We want the mean nearest-neighbour distance of PbTiO3 (P4mm) to be 1.9992 Å, within 0.0010 Å, and vary the strain along [100] under uniaxial stress to get there. The calculations use PBEsol in VASP 6.6.1. The calculations are limited to -3.6, -2.4, -1.2 and 0 %, and no other settings are possible.

The first run, at −2.4 %, gives 1.9833 Å.

Current value: too low. Because stretching a crystal usually moves its atoms apart, the search moves toward 0 %. Result: 1.9990 Å.

The result falls within the tolerance. No further runs are needed.